**Adjustment of pressure to reach the required density of Sc2AlGaO6 (Cm)**

Calculations with PET-OMat-S in UPET 0.3.1 were run to find the pressure that brought the density of Sc2AlGaO6 (Cm) to 4.361 g/cm³ within 0.010 g/cm³. The calculations could be set up at 0, 2.5, 5 and 7.5 GPa and at no other settings.

Run one was done at 0 GPa and gave 4.120 g/cm³. Because pressure raises the density, and because the value so far was too low, the search continued with 5 GPa. This run gave 4.284 g/cm³. A linear estimate from the last two results put the target at about 7.3 GPa. The run was made at 7.5 GPa, the closest setting, and gave 4.361 g/cm³. That value lay within the tolerance, and the search was closed.

The runs described above are listed below in the order in which they were carried out.

```
pressure (GPa)  density (g/cm³)
0                         4.120
5                         4.284
7.5                       4.361
```